We run CP2K with optB88-vdW on Si2Ge3Sn (Imm2) and change the strain along [001] under uniaxial stress until the uniaxial stress lands on 0.596 GPa, within 0.090 GPa. Here the calculations cover -1, -0.5, +0.5 and +1 % and no other settings.

At -1 %, our first calculation gives -0.847 GPa.

Right now we are too low. Here the physics helps: more stretching needs more tensile stress. That points us to +0.5 %, which gives 0.428 GPa.

The last step helps but doesn't reach the target, so we continue to +1 %. That gives 0.861 GPa.

The results for the neighbouring settings +0.5 % and +1 % straddle 0.596 GPa, but neither comes within the tolerance. +0.5 % is the closer of the two and gives 0.428 GPa. Joining the two results with a straight line, we reach 0.596 GPa at about +0.69 %.